We search 13 films that contain selenium for an electron affinity of 3.70 eV within 0.09 eV, running MS2 in VASP on one candidate after another. The crystal structures come from an earlier relaxation with r2SCAN.

Earlier calculations give the band gap of each candidate, as listed below.

<table>
<tr><th>candidate</th><th>crystal structure</th><th>film</th><th>band gap (eV)</th></tr>
<tr><td>Zn2CdSeS2(100)</td><td>I-4m2</td><td>9.9 Å</td><td>2.055</td></tr>
<tr><td>CdSe(110)</td><td>zinc blende</td><td>11.0 Å</td><td>1.528</td></tr>
<tr><td>InAgSe2(110)</td><td>I-42d</td><td>13.1 Å</td><td>1.054</td></tr>
<tr><td>Na2Se(110)</td><td>antifluorite</td><td>14.5 Å</td><td>2.462</td></tr>
<tr><td>Cd2SeS(11-20)</td><td>P3m1</td><td>4.2 Å</td><td>2.542</td></tr>
<tr><td>MgCdSeS(11-20)</td><td>P3m1</td><td>10.4 Å</td><td>2.357</td></tr>
<tr><td>MnSeO3(100)</td><td>Pnma</td><td>12.0 Å</td><td>1.688</td></tr>
<tr><td>CdHgSeS(11-20)</td><td>R3m</td><td>8.5 Å</td><td>1.252</td></tr>
<tr><td>CdPbTeSe(11-20)</td><td>R3m</td><td>8.5 Å</td><td>1.174</td></tr>
<tr><td>Pb2SeS(11-20)</td><td>R-3m</td><td>4.3 Å</td><td>1.800</td></tr>
<tr><td>MgPbSeS(11-20)</td><td>P-6m2</td><td>9.9 Å</td><td>1.234</td></tr>
<tr><td>Tl3AsSe2S(010)</td><td>Cm</td><td>14.4 Å</td><td>1.225</td></tr>
<tr><td>CaSe(110)</td><td>rock salt</td><td>10.4 Å</td><td>2.104</td></tr>
</table>

Earlier results for films that contain selenium show that a larger band gap mostly goes with a smaller electron affinity. This guides the choice of the next candidate. The search begins with Zn2CdSeS2(100). Its electron affinity comes out at 3.87 eV. The result exceeds the target. We move to a larger band gap and take MgCdSeS(11-20) (2.357 eV), which yields 3.68 eV. That result matches the target within the tolerance, and this crystal is the one the search looks for.